My aim in this section is to find the biaxial strain in the (001) plane at which Ni3RuSi2Ge2 (Pm) attains a mean nearest-neighbour distance of 2.325 Å, to within 0.001 Å. The calculations were done with PBEsol, using VASP. Calculations are available only at the following settings: -3, -2, -1 and 0 %.

The first run, at 0 %, gives 2.332 Å. The search has so far produced a value that is too high. As stretching a crystal usually moves its atoms apart, the setting to try next is -1 %. Its result is 2.325 Å. This meets the target of 2.325 Å: at -1 %, the value is 2.325 Å. The search took two runs.